Our question: which of 14 crystals of space group P-42m has a formation energy of −0.7478 eV/atom, within 0.1000 eV/atom? We calculate the formation energy for one candidate at a time, with PBEsol in Quantum ESPRESSO 7.5.

The table below lists the mean nearest-neighbour distance for each candidate. These values come from earlier calculations.

```
candidate    mean nearest-neighbour distance (Å)
AlGa2BN4                                   1.741
Au8SO3                                     2.057
Al4Sb2AsP                                  2.483
Zn2CdAs2                                   2.568
ScAl2InN4                                  1.967
Zn2CdP2                                    2.477
BaCa3Zr4O12                                2.165
Ga4Sb2AsP                                  2.469
AlGa2BP4                                   2.154
In4SbAs2P                                  2.623
Si14GePb                                   2.377
LiTaCu2S4                                  2.330
Ba3CaZr4O12                                2.210
YGa2InN4                                   2.035
```

Among crystals of space group P-42m, a larger mean nearest-neighbour distance mostly goes with a higher formation energy. This guides our choice.

We begin with Ba3CaZr4O12. Its calculated formation energy is −3.3618 eV/atom.

Since the value is too low, a crystal with a larger mean nearest-neighbour distance is chosen next. This is In4SbAs2P, with 2.623 Å, and it gives −0.1439 eV/atom.

A linear estimate gives a mean nearest-neighbour distance of about 2.545 Å. We choose Zn2CdAs2, whose mean nearest-neighbour distance of 2.568 Å is the closest remaining. The calculation gives 0.1044 eV/atom.

The result for Zn2CdAs2 moved away from the target. This goes against the rule of thumb. So the mean nearest-neighbour distance is not all that counts. We carry on. Since the value exceeds the target, the next candidate should have a smaller mean nearest-neighbour distance. This is LiTaCu2S4, at 2.330 Å, which yields −0.8103 eV/atom.

This crystal is the one we were looking for.